Our goal is a crystal with a formation energy of -1.98 eV/atom, within 0.10 eV/atom, among 14 crystals that contain tin. With SevenNet-0 in SevenNet, we calculate one candidate at a time until we find one. For each candidate we already know the mean atomic mass, as listed below.

<table>
<tr><th>candidate</th><th>mean atomic mass (u)</th></tr>
<tr><td>BaZr2SnO6 (P4/mmm)</td><td>53</td></tr>
<tr><td>Ba3SnO (Pm-3m)</td><td>109</td></tr>
<tr><td>Si2Sn2Pb (R3m)</td><td>100</td></tr>
<tr><td>MnWSn (P6_3/mmc)</td><td>119</td></tr>
<tr><td>HfPdSn (half-Heusler)</td><td>135</td></tr>
<tr><td>BaSn5 (P6/mmm)</td><td>122</td></tr>
<tr><td>Ba4CdHgSn2 (R-3m)</td><td>137</td></tr>
<tr><td>Ge11Sn (P3m1)</td><td>76</td></tr>
<tr><td>MgSnO3 (Cmcm)</td><td>38</td></tr>
<tr><td>TiSnO4 (Cmmm)</td><td>38</td></tr>
<tr><td>NaLaSn2O6 (P4/mmm)</td><td>50</td></tr>
<tr><td>MgCdSn2O6 (Pmc2_1)</td><td>47</td></tr>
<tr><td>LaNbSn2O6 (P4/mmm)</td><td>57</td></tr>
<tr><td>BaSrRuSnO6 (I-4)</td><td>54</td></tr>
</table>

Earlier results for crystals that contain tin show that those with a higher mean atomic mass mostly have a higher formation energy, and we use this to guide the choice of candidates.

We start with BaSn5, whose formation energy comes out as -0.33 eV/atom. Because the value is above the target, we look for a lower mean atomic mass and take LaNbSn2O6 (57 u). Its result is -1.82 eV/atom. A straight line through the last two results puts the target at a mean atomic mass of about 50 u. Of the candidates left, NaLaSn2O6 is closest, at 50 u. It gives -2.10 eV/atom. From the last two results, a linear estimate gives a mean atomic mass of roughly 53 u. Among the candidates left, BaZr2SnO6 is nearest with 53 u. The result is -2.78 eV/atom. The result for BaZr2SnO6 moved away from the target, against the rule of thumb, so the mean atomic mass is not all that counts. We continue the search. Because the value is below the target, we look for a higher mean atomic mass and take BaSrRuSnO6 (54 u). Its result is -1.96 eV/atom. This is the crystal we wanted, found after five runs.